We want the biaxial strain in its plane at which the band gap of Mo4Se7S (single layer) comes to 1.575 eV, give or take 0.002 eV, and we are finding it with PBEsol in FLEUR MaX-R8.1. Only -1, 0, +1 and +2 % are open to us as settings for the runs.

We started at 0 % and got 1.569 eV. Since the value is too low and one run can't show the direction, we checked +1 % as well, which gives 1.491 eV.

The last step took us further from the target, so we tried -1 % on the opposite side. The result is 1.575 eV. This meets the target of 1.575 eV within the tolerance, and the search is finished.